The aim is to find the thickness of a hydrogen-capped film with (0001) faces at which C (P6_3/mmc) has an ionisation energy of 3.38 eV, within 0.02 eV. The ionisation energy is calculated with LDA in ABINIT 10.8.3. Structural relaxation was done in advance, with r2SCAN. Only the settings 6.2, 8.3, 10.4 and 12.5 Å are accessible to the calculations.

At 8.3 Å, the first calculation yields 3.56 eV.

The result exceeds the target, and one run gives no direction. The second run, at 10.4 Å, yields 3.45 eV.

The last step moved the value in the right direction but not far enough. The next run goes further, to 12.5 Å, and gives 3.39 eV.

With this result inside the tolerance of the target, the search is complete.